### Crystals of space group R32 that contain oxygen: finding a match for a target elastic constant C44

We're looking among 10 crystals of space group R32 that contain oxygen for one with an elastic constant C44 of 71.6 GPa, to within 4.0 GPa. We work through them one by one, using SevenNet-0 in SevenNet. Here is the volume per atom of each candidate, from earlier calculations:

```json
[
  {"candidate": "ZnSnO3", "volume per atom (Å³)": 11.90},
  {"candidate": "TiAlO3", "volume per atom (Å³)": 9.71},
  {"candidate": "ScGaO3", "volume per atom (Å³)": 11.00},
  {"candidate": "ScInO3", "volume per atom (Å³)": 12.67},
  {"candidate": "SrY2B2O7", "volume per atom (Å³)": 18.74},
  {"candidate": "YInO3", "volume per atom (Å³)": 14.18},
  {"candidate": "RbZn2BCl2O3", "volume per atom (Å³)": 22.52},
  {"candidate": "CdSnO3", "volume per atom (Å³)": 13.52},
  {"candidate": "ScAlO3", "volume per atom (Å³)": 10.30},
  {"candidate": "LuYO3", "volume per atom (Å³)": 14.29}
]
```

In crystals of space group R32 that contain oxygen, the trend from earlier results is that the elastic constant C44 is mostly lower where the volume per atom is larger. We'll let that guide the choice.

We start with YInO3, and its elastic constant C44 comes out at 56.1 GPa.

Since the result is below the target, we pick ZnSnO3 with its smaller volume per atom of 11.90 Å³. That gives 38.9 GPa.

So ZnSnO3 took us further from the target, even though volume per atom said otherwise. Volume per atom is only a rough guide, and the search continues. Since the result is below the target, we pick TiAlO3 with its smaller volume per atom of 9.71 Å³. That gives 97.6 GPa.

From a straight line through the last two results, the target sits at about 10.68 Å³ in volume per atom. Nearest of the remaining candidates is ScGaO3 (11.00 Å³), which gives 70.8 GPa.

That's on target: ScGaO3 gives 70.8 GPa, and it took four runs in total.